Runs with MACE-MPA-0 in MACE were carried out on GaN (P4_2/mnm) to find the share of Ga replaced by Al that gives a lattice parameter a of 5.326 Å, within 0.009 Å. For this question, results can be obtained at 0, 25, 50, 75 and 100 % only.

A first run was made at 0 %, giving 5.510 Å. Since the first run, at an extreme setting, gave a value that was too high, the settings on one side only are left. The next run is made with 25 %, giving 5.471 Å. Since the last step moved in the right direction but fell short, a run further on, at 75 %, was made and gave 5.378 Å. The next run was made further along, at 100 %, because the last step had not gone far enough. It gave 5.332 Å. As the target is reached within the tolerance, the search is stopped. Four runs were made in all.